Goal: among 9 crystals that contain bismuth, one with a mean nearest-neighbour distance of 2.992 Å, within 0.040 Å. Candidates run one by one with PBE in VASP. The candidates, with mean atomic mass as already known:

| candidate | mean atomic mass (u) |
|---|---|
| GaIn2BiO6 (R3) | 60.43 |
| LuSc2BiO6 (R32) | 56.99 |
| GaBiO3 (C2/m) | 65.34 |
| SnPbBi2O6 (R-3) | 83.99 |
| In4BiSbP2 (Pmm2) | 106.50 |
| ScTiBi2O6 (R3) | 60.68 |
| Co3Bi2Te2 (C2/m) | 121.42 |
| NbGaBi (Cc) | 123.87 |
| AlInBi2 (Pmmm) | 139.94 |

Earlier results for crystals that contain bismuth show that those with a higher mean atomic mass mostly have a larger mean nearest-neighbour distance. This guides the choice.

Beginning with SnPbBi2O6, the result is 2.199 Å.

The result is too low, so AlInBi2 follows, its mean atomic mass higher at 139.94 u. Result 3.085 Å.

This is too high, so a crystal with a lower mean atomic mass is taken next: NbGaBi, whose mean atomic mass is 123.87 u. It gives 2.817 Å.

The search ended without a match after three runs. From the results so far and the search rule, the wanted crystal should have a mean atomic mass between 123.87 u and 139.94 u, but no untried candidate falls in that range. The closest result was that of AlInBi2, at 3.085 Å.